We want to find the biaxial strain in the (001) plane at which GaIn5As6 (Cm) has a volume per atom of 28.02 Å³, with a tolerance of 0.07 Å³. To do this, we run r2SCAN calculations in VASP 6.6.1 at several settings. Runs were not possible at arbitrary settings. We could use 0, +1.2, +2.4 and +3.6 % and no others.

A first run at 0 % returns 27.52 Å³. The result so far is too low. Since stretching a crystal usually gives it more volume, the next setting should lie on the side that corrects this, so we ran +2.4 %, which gave 28.48 Å³.

From a linear estimate based on the last two runs, about +1.2 % should reach the target. The closest setting available is +1.2 %, giving 28.00 Å³. That is close enough to the target of 28.02 Å³, and no further runs were needed. In total the search took three runs.